Which of 13 films that contain beryllium has an ionisation energy of 5.326 eV, within 0.050 eV? The ionisation energy is calculated with PBEsol in VASP 6.6.1, one candidate at a time. Earlier calculations supply the following values of band gap:

| candidate | crystal structure | film | band gap (eV) |
|---|---|---|---|
| Be4CdSe2S3(11-20) | R3m | 7.2 Å | 2.70 |
| Be3HgSe2S2(11-20) | R3m | 7.3 Å | 1.74 |
| Be3Te2S(110) | – | 12 Å, S at the surface | 1.48 |
| Be2CdHgS4(11-20) | P3m1 | 3.7 Å | 2.43 |
| Be5Sn5Sb4P6(110) | – | 10 Å, Sb at the surface | 0.43 |
| BeSe(110) | zinc blende | 9.1 Å | 2.04 |
| Zn2BeSeS2(11-20) | P3m1 | 5.6 Å | 2.07 |
| Be5Sn5As4P6(110) | – | 10 Å, As at the surface | 0.22 |
| BeSnP2(110) | I-42d | 5.7 Å | 0.16 |
| ZnBe3Cd2Te3Se3(10-10) | P31m | 18.3 Å | 1.53 |
| Be4CdSe5(100) | I-4m2 | 3.7 Å | 2.15 |
| ZnBe3O4(110) | Amm2 | 6.4 Å | 2.49 |
| BeGeAsP(11-20) | R3m | 7.5 Å | 0.26 |

For films that contain beryllium, earlier results link a larger band gap to a higher ionisation energy in most cases, which guides the choice of candidate. First comes Be4CdSe2S3(11-20), which gives 6.059 eV. The value is too high, so Be3Te2S(110) is tried next for its smaller band gap of 1.48 eV. It gives 5.093 eV. A straight line through the last two results puts the target at a band gap of about 1.77 eV. Of the crystals left, Be3HgSe2S2(11-20) comes nearest (1.74 eV), and it gives 5.584 eV. A linear estimate from the last two results points to a band gap of about 1.60 eV. The nearest remaining candidate is ZnBe3Cd2Te3Se3(10-10), at 1.53 eV, which gives 5.336 eV. The search therefore ends here with the crystal sought.